### Finding the biaxial strain in the (0001) plane that gives MgGaInO4 (R3m) a target band gap

The aim is to find the biaxial strain in the (0001) plane at which MgGaInO4 (R3m) has a band gap of 2.667 eV, to within 0.010 eV. Calculations use r2SCAN in VASP. Calculations can be done at -1.6, -0.8, 0, +0.8 and +1.6 % only.

The first run, at 0 %, gives 2.727 eV.

This is too high. One run does not show which way to go, so a second run is made at +0.8 %. It gives 2.665 eV.

This lies within the tolerance. The search stops here, after two runs.

The exact target of 2.667 eV lies at about +0.774 %, by interpolation between runs.